### The Debye temperature across crystals that contain hafnium and the crystal closest to a target

We search 12 crystals that contain hafnium for a Debye temperature of 540.4 K, within 10.0 K, calculating one candidate after another with MACE-MPA-0 in MACE 0.3.16.

For each candidate, the volume per atom is already known from earlier calculations, as listed here.

| candidate | structure | volume per atom (Å³) |
|---|---|---|
| Hf2WMoSi8 | C222 | 14.831 |
| Zr3HfSi3Ge | Pm | 17.756 |
| HfTiN2 | C2/m | 10.752 |
| Hf3Ta2Al3 | P6_3/mcm | 18.666 |
| Zr2HfVS8 | C2/m | 22.378 |
| Sc2HfGeO7 | Cm | 13.895 |
| KHf2TiO6 | Fm-3m | 13.818 |
| HfSi2GeO8 | Pm | 9.511 |
| Hf2TiC2N | P3m1 | 11.578 |
| Ba2HfNbO6 | P4/mmm | 14.628 |
| ZrHfN2 | Fdd2 | 11.942 |
| Hf3VCN3 | I4mm | 11.298 |

For crystals that contain hafnium, earlier results point to a pattern: when the volume per atom is larger, the Debye temperature is mostly lower. We choose candidates with that in mind.

1. For Zr3HfSi3Ge, the first candidate, the Debye temperature is 468.3 K.
2. Below the target, so a smaller volume per atom is next: Hf2WMoSi8 with 14.831 Å³. Result: 494.2 K.
3. Fit a straight line to the last two results and the target falls at a volume per atom of roughly 9.613 Å³. We take HfSi2GeO8, with 9.511 Å³, and get 750.1 K.
4. From the last two results, a straight line gives a volume per atom of about 13.871 Å³. Closest among the rest is Sc2HfGeO7 at 13.895 Å³, which gives 409.8 K.
5. Drawing a line through the last two points, the target sits near a volume per atom of 12.213 Å³. ZrHfN2 comes closest with 11.942 Å³ and gives 546.8 K.

This is the crystal we were after, found after five runs.